The runs below search 10 crystals that contain bromine for one with a maximum zone-centre phonon frequency without LO shift of 815.33 cm⁻¹, within 30.00 cm⁻¹. Candidates are taken in turn, and each is calculated with r2SCAN in VASP.

For each candidate, the volume per atom is already available from earlier calculations and is collected in the table that follows.

```
candidate,volume per atom (Å³)
Ag2BrCl (P4/mmm),22.77
Cs2BrCl (P4/mmm),37.97
KSnPBr2 (P-6m2),31.98
K2PtBr4 (P4/mmm),33.97
CsKBr2 (P-3m1),42.01
CaBr2 (rutile),33.79
KAs4BrO6 (P6/mmm),18.07
SrBr2 (rutile),39.36
CaBrCl (Cmmm),31.02
KBrO3 (R3m),16.78
```

Among crystals that contain bromine, earlier results indicate that a larger volume per atom mostly goes with a lower maximum zone-centre phonon frequency without LO shift, so the search was steered by the volume per atom of each candidate.

The search starts with Ag2BrCl, whose maximum zone-centre phonon frequency without LO shift comes out at 157.96 cm⁻¹.

The result is too low. A crystal with a smaller volume per atom is chosen next, namely KBrO3, with 16.78 Å³, and the calculation gives 792.13 cm⁻¹.

That result matches the target of 815.33 cm⁻¹, so this crystal is the one that was sought.